Among 11 crystals that contain aluminium, a crystal with a mean nearest-neighbour distance of 2.854 Å is sought, within a tolerance of 0.040 Å. Each candidate is calculated in turn, with PET-MAD-S 1.6 in UPET 0.3.1. The following table gives the known mean atomic mass of each candidate.

```
candidate           mean atomic mass (u)
Al3In2As3P2 (Imm2)                  59.7
AlGaSbAs (Pmm2)                     73.3
Al5Ga2As5P2 (R3m)                   50.8
Ti2AlRu (P3m1)                      55.9
AlGaIn2As2P2 (Pm)                   67.3
La2AlAs3 (P-6m2)                    88.3
Al6AsN5 (Cm)                        25.6
Al3Cu2 (C2/m)                       41.6
Al3GaSb2As2 (Pmm2)                  68.0
BaAlGe (P-6m2)                      79.0
Al2O3 (R-3m)                        20.4
```

In earlier work on crystals that contain aluminium, crystals with a higher mean atomic mass have mostly shown a larger mean nearest-neighbour distance. The next candidate is chosen with this in mind.

First, La2AlAs3 was calculated, giving 2.932 Å. The value lies above the target. The next calculation was for BaAlGe, which has a lower mean atomic mass (79.0 u), and the result was 2.878 Å. With a result of 2.878 Å, BaAlGe lies within the tolerance. In total, two runs were needed.